### Adjusting strain along [1-100] under uniaxial stress to bring SiC (P6_3mc) to a target mean nearest-neighbour distance

Target for SiC (P6_3mc): a mean nearest-neighbour distance of 1.871 Å, within 0.001 Å. I vary the strain along [1-100] under uniaxial stress and calculate each setting with PET-OMAD-S in UPET. I can only run the calculations at -1.6, -0.8, 0, +0.8 and +1.6 %.

I start at 0 %, which gives 1.886 Å. Stretching a crystal usually moves its atoms apart. With the current value too high, that points me to -0.8 %, and the run there gives 1.878 Å. From a straight line through the last two runs the target should lie at about -1.50 %. At -1.6 %, the closest I can use, I get 1.871 Å. Close enough to 1.871 Å. I stop the search after three runs.